From 17 crystals that contain magnesium, a crystal is to be identified whose volume per atom is 8.55 Å³, within 0.60 Å³. The volume per atom is obtained one candidate at a time from PET-MAD-S 1.6 calculations in UPET.

The following table gives the mean atomic mass of all candidates, as known beforehand.

| candidate | structure | mean atomic mass (u) |
|---|---|---|
| LiMgC12 | P6/mmm | 12.53 |
| Mg2PbP2 | P-4m2 | 63.55 |
| Mg3Se2S | Cmc2_1 | 43.82 |
| CaMgF4 | Pmn2_1 | 23.40 |
| Mg2Cd2Te3Se | Amm2 | 91.90 |
| MgCuPCl | I-4m2 | 38.57 |
| Mg3Te2Se | Immm | 67.85 |
| MgSO4 | I-4 | 20.06 |
| Mg2SiSnN4 | I-4 | 31.43 |
| Mg4Ta2O9 | P-3c1 | 40.21 |
| MgZn2O3 | Cmc2_1 | 33.84 |
| MgZn2AsP | P3m1 | 52.19 |
| Mg4TeS3 | Cm | 40.12 |
| MgCu4S5 | I-4 | 43.88 |
| Li2MgSb | P6_3/mmc | 39.99 |
| MgZn2C3N6 | C2/m | 22.93 |
| Mg3SeS2 | I-4m2 | 36.00 |

Since earlier results for crystals that contain magnesium show that a higher mean atomic mass mostly accompanies a larger volume per atom, this relation serves as a guide in choosing among the candidates.

For Mg2SiSnN4, the first candidate, the calculation gives 12.21 Å³. The value is too high. Taking MgSO4 next, whose mean atomic mass is 20.06 u and thus lower, gives 16.76 Å³. For MgSO4, the result moved in the wrong direction, which shows that the mean atomic mass is not the sole guide. The search is continued. As the value exceeds the target, the next candidate should have a lower mean atomic mass. This is LiMgC12, at 12.53 u, which gives 8.56 Å³. The search is thus complete: this crystal meets the requirement within the tolerance.